One candidate at a time, the mean nearest-neighbour distance of 15 crystals of three elements is calculated with PBEsol in SIESTA until one comes to 2.191 Å within 0.040 Å.

The candidates are listed below with their mean atomic mass, which is already known.

| candidate | structure | mean atomic mass (u) |
|---|---|---|
| Hf2Nb4C5 | C2 | 71.70 |
| SnTeS | F-43m | 92.79 |
| V2AsC | P6_3/mmc | 47.20 |
| Pb4Te3S | Pm-3m | 155.46 |
| ScAl3N4 | P-43m | 22.74 |
| CaHF | half-Heusler | 20.03 |
| AlBP2 | Pmc2_1 | 24.93 |
| WSeO6 | P6/mmm | 44.85 |
| CrMoO6 | P4/mmm | 30.49 |
| LiGaO2 | P4_12_12 | 27.17 |
| MgPb2S3 | P-3m1 | 89.15 |
| NiAuPb4 | I422 | 180.74 |
| Nb2AlCu | Pmmm | 69.09 |
| CdSnF4 | R-3m | 51.19 |
| TiBiO3 | R-3c | 60.97 |

Earlier results suggest that, within crystals of three elements, the mean nearest-neighbour distance is mostly larger where the mean atomic mass is higher. This informs the next choice. First comes CdSnF4. Its mean nearest-neighbour distance is 2.360 Å. As the value is above the target, CrMoO6 is chosen next for its lower mean atomic mass of 30.49 u. It yields 1.830 Å. By a linear estimate, the target corresponds to a mean atomic mass of about 44.59 u. Of the remaining candidates, WSeO6 is closest at 44.85 u. Its result is 1.899 Å. As the value is below the target, V2AsC is chosen next for its higher mean atomic mass of 47.20 u. It yields 2.179 Å. This crystal is the one sought, and the search ends.